This search determined the biaxial strain in the (0001) plane at which the density of GaIn2As3 (P6_3mc) equalled 5.519 g/cm³ within 0.008 g/cm³, using PET-MAD-S 1.6 in UPET. At no setting other than -1, -0.5, 0, +0.5 and +1 % was a run possible.

The search began at 0 %, where the calculation gave 5.453 g/cm³.

The result up to this point was too low. Because stretching a crystal usually lowers its density, the setting was changed to -0.5 %. This gave 5.493 g/cm³.

From the last two runs, a linear estimate placed the target at roughly -0.82 %. The nearest setting available was -1 %, which gave 5.535 g/cm³.

No setting met the tolerance. The target of 5.519 g/cm³ fell between the results for the neighbouring settings -1 % and -0.5 %, yet both missed it. -1 % came closest, at 5.535 g/cm³. Linear interpolation between the two placed the target at about -0.81 %.